The aim is to find the biaxial strain in the (001) plane for which MnFeCo2Ni (Fmm2) has a volume per atom of 10.95 Å³, to within 0.03 Å³. Calculations with PBEsol, carried out in VASP, serve this purpose. For this purpose, computations are limited to the values -2.4, -1.2, 0, +1.2 and +2.4 %.

At 0 %, the first run produces a value of 10.63 Å³.

The result so far is too low. The relation that stretching a crystal usually gives it more volume determines the side on which the search continues, and the calculation at +2.4 % yields 10.94 Å³. With this result the target of 10.95 Å³ is met within the tolerance, and the search is complete.